We look for a crystal with an elastic constant C33 of 271.2 GPa, allowing 10.0 GPa. There are 9 candidates, all crystals of space group P-3m1. The calculations use SevenNet-l3i5 in SevenNet, one candidate at a time.

We already have the mean nearest-neighbour distance of each candidate from earlier calculations. They are listed below.

```
candidate	mean nearest-neighbour distance (Å)
ScGa2InS6	2.472
ScGa2InSe6	2.589
Zr2MoN3	2.248
HfV2C3	2.138
MnCrAs2	2.524
Hf3Mo3Si2C4	2.282
Ba2SrNb3O9	2.234
ScGa2InO6	2.001
MnCo9Pt2	2.513
```

For crystals of space group P-3m1, those with a larger mean nearest-neighbour distance mostly have a lower elastic constant C33. This guides the choice.

We begin with HfV2C3 and get 436.3 GPa. Too high. Next is ScGa2InS6, whose mean nearest-neighbour distance is larger (2.472 Å). The result is 95.1 GPa. A straight line through the last two results puts the target at a mean nearest-neighbour distance of about 2.300 Å. Of those left, Hf3Mo3Si2C4 comes nearest, with 2.282 Å. It gives 274.1 GPa. The result meets 271.2 GPa. This is the crystal we sought, found after three runs.